Tuning the maximum atomic spin moment of CoRu5 (P-3m1) by biaxial strain in the (0001) plane

Which biaxial strain in the (0001) plane gives CoRu5 (P-3m1) a maximum atomic spin moment of 1.32 μB, within 0.01 μB? This is determined with PBE in Quantum ESPRESSO. No settings other than -3, -1.5, 0, +1.5 and +3 % are available for runs.

The search starts at 0 %, with a result of 1.37 μB. Too high. With one run the direction is unknown, so a second run is made at +3 %: 1.43 μB. By a straight line through the last two runs, the target lies near -2.5 %. At -3 %, the nearest available setting, the result is 1.32 μB. This meets the target within the tolerance. The search ends after three runs.